Which of the crystals that contain hafnium has the wanted formation energy

The question here is which of 12 crystals that contain hafnium has a formation energy of -0.43 eV/atom, within 0.10 eV/atom. The formation energy is calculated with MACE-MPA-0 in MACE 0.3.16, one candidate at a time.

The table below lists the mean nearest-neighbour distance of each candidate, taken from earlier calculations.

```
candidate         mean nearest-neighbour distance (Å)
Hf2TiSiO8 (Pm)                                 1.8298
La2HfTiO7 (Imma)                               2.1035
ZrHf5C6 (C2/m)                                 2.3228
HfVSi4 (Amm2)                                  2.5018
HfMo5N6 (P-31m)                                2.1945
Hf3TiO8 (Pm-3m)                                2.1550
ZrHfN2 (R-3m)                                  2.2646
HfTa3Se8 (Pmmm)                                2.5677
Zr2HfN3 (P2/m)                                 2.2691
ZrHf2O6 (C222)                                 1.9563
Zr2HfC3 (I4/mmm)                               2.3396
Hf3Ge3N8 (R-3m)                                1.9905
```

For crystals that contain hafnium, earlier results suggest that a larger mean nearest-neighbour distance usually comes with a higher formation energy, and the search follows this. First we calculate Hf2TiSiO8, which gives -3.23 eV/atom. Since the value falls short of the target, ZrHf5C6 was taken next because of its larger mean nearest-neighbour distance of 2.3228 Å. The result is -1.00 eV/atom. The last two results, joined by a straight line, suggest a mean nearest-neighbour distance of about 2.4488 Å. Among those left, HfVSi4 (2.5018 Å) is closest. The result is -0.40 eV/atom. This crystal meets the target of -0.43 eV/atom, and the search stops after three runs.